### Searching crystals that contain nitrogen for a target minimum direct gap

This search covers 16 crystals that contain nitrogen. The goal is a minimum direct gap of 1.133 eV within 0.100 eV, and we calculate candidates one at a time using PBE+D3 in SIESTA 5.4.2. We took structures that had already been relaxed with PBEsol.

Below is the mean atomic mass for all candidates, known before the search starts.

<table>
<tr><th>candidate</th><th>structure</th><th>mean atomic mass (u)</th></tr>
<tr><td>Ge3N4</td><td>P31c</td><td>39.1</td></tr>
<tr><td>Sn3N4</td><td>P31c</td><td>58.9</td></tr>
<tr><td>Si2GeSn3N8</td><td>Pm</td><td>42.6</td></tr>
<tr><td>Al3GaIn2N6</td><td>Cm</td><td>38.7</td></tr>
<tr><td>GaInN2</td><td>P3m1</td><td>53.1</td></tr>
<tr><td>Si2GeN4</td><td>Pm</td><td>26.4</td></tr>
<tr><td>Si2GeN4</td><td>Imma</td><td>26.4</td></tr>
<tr><td>Ge2N2O</td><td>Cmc2_1</td><td>37.9</td></tr>
<tr><td>Ga4InN5</td><td>R-3m</td><td>46.4</td></tr>
<tr><td>Al5In3N8</td><td>P3m1</td><td>37.0</td></tr>
<tr><td>AlGaIn2N4</td><td>I-4</td><td>47.8</td></tr>
<tr><td>MgGeN2</td><td>P3m1</td><td>31.2</td></tr>
<tr><td>Si3GeSn2N8</td><td>Pm</td><td>36.2</td></tr>
<tr><td>Si3N4</td><td>P31c</td><td>20.0</td></tr>
<tr><td>InAlN2</td><td>P3m1</td><td>42.5</td></tr>
<tr><td>Si5GeN8</td><td>I-4</td><td>23.2</td></tr>
</table>

In earlier results for crystals that contain nitrogen, the ones whose mean atomic mass is higher mostly have a minimum direct gap that is smaller, so the mean atomic mass is a useful guide here.

1. Our first calculation is for Si3N4 and gives 4.677 eV.
2. Being too high, this points towards a higher mean atomic mass. The candidate AlGaIn2N4, with a mean atomic mass of 47.8 u, gives 1.150 eV.

With that, the crystal we were after is found, after two runs.